At which biaxial strain in the (100) plane does the maximum zone-centre phonon frequency without LO shift of HfSiO4 (Cmmm) reach 845.38 cm⁻¹, to within 4.00 cm⁻¹? Calculations with PBE in VASP are used to find out. A run may be requested at -2.4, -1.2, 0, +1.2 and +2.4 %, but not at any other setting.

Starting at -1.2 %, we obtain 853.87 cm⁻¹.

The value is too high. A single run cannot tell us in which direction to move, so we try +1.2 % next, which gives 814.50 cm⁻¹.

The target lies between the results at -1.2 % and at +1.2 %, so the next run is at 0 %, between the two. It gives 831.37 cm⁻¹.

The search ends without a setting that fits. Between -1.2 % and 0 %, which sit next to each other among the available settings, the results bracket 845.38 cm⁻¹ but both miss the tolerance. The nearer one is -1.2 %, giving 853.87 cm⁻¹, and a straight-line estimate places the target at about -0.7 %.